Searching among crystals of four elements for a prescribed transverse speed of sound

The question here is which of 11 crystals of four elements has a transverse speed of sound of 2.903 km/s, within 0.100 km/s. The transverse speed of sound is calculated with PET-OMat-S in UPET, for one candidate at a time. Each candidate's mean atomic mass is known beforehand, as the following table shows.

```
candidate             mean atomic mass (u)
TiTaCoRu (Pmmm)                         97
Ti2VCN2 (I4mm)                          31
Mg3Zn2Cd3Se8 (Pm)                       73
MgHgW2O8 (P2)                           60
AlGaAsP (I2_12_12_1)                    51
HfTiMo2Si4 (C2/m)                       66
Ni3Pd2IrSi3 (Amm2)                      74
Si2Ge3SnN8 (Imm2)                       36
Ga6Sb3AsP2 (P31m)                       77
Cs2AlAgBr6 (Fm-3m)                      88
Sc3Al3In2N8 (Pm)                        35
```

Earlier results for crystals of four elements show that those with a higher mean atomic mass mostly have a lower transverse speed of sound. This guides the choice among the candidates.

The search starts with Cs2AlAgBr6, and the result is 1.143 km/s. This is too low, so a crystal with a lower mean atomic mass comes next: MgHgW2O8, whose mean atomic mass is 60 u. It gives 2.268 km/s. A straight line through the last two results puts the target at a mean atomic mass of about 44 u. Of the candidates left, AlGaAsP comes nearest, with 51 u, and it gives 3.381 km/s. The search ends after three runs without a crystal that meets the requirement. Both the values obtained and the guiding rule indicate that a mean atomic mass between 51 u and 60 u would be needed, yet no untried candidate has a mean atomic mass in that range. Of the crystals examined, AlGaAsP came nearest, with 3.381 km/s.